To find the pressure that gives Sc (hcp) a volume per atom of 23.38 Å³ within 0.09 Å³, I ran PBE calculations in VASP. The available settings for runs are 0, 1.5, 3 and 4.5 GPa, and no others.

Run one, at 4.5 GPa: 22.90 Å³. The value so far is too low. Since pressure lowers the volume per atom, the next run was 3 GPa, which gave 23.42 Å³. The result is within the tolerance. The search is finished after two runs. Exactly 23.38 Å³ would correspond to about 3.12 GPa, by interpolation between the runs.